We asked at which biaxial strain in the (0001) plane the mean nearest-neighbour distance of NaNbS2 (P6_3/mmc) reaches 2.5730 Å, to within 0.0009 Å, and answered this with PBE calculations in GPAW 26.7.0. Only the settings -2.25, -1.5, -0.75 and 0 % are accessible in these calculations.

At 0 %, the first calculation yields 2.5849 Å.

At this point the value is too high. It is known that stretching a crystal usually moves its atoms apart. Following this, we chose -0.75 %, which gives 2.5787 Å.

A straight line through the last two runs reaches the target at about -1.44 %. The nearest available setting is -1.5 %, which gives 2.5726 Å.

The result falls within the tolerance, which completes the search after three runs.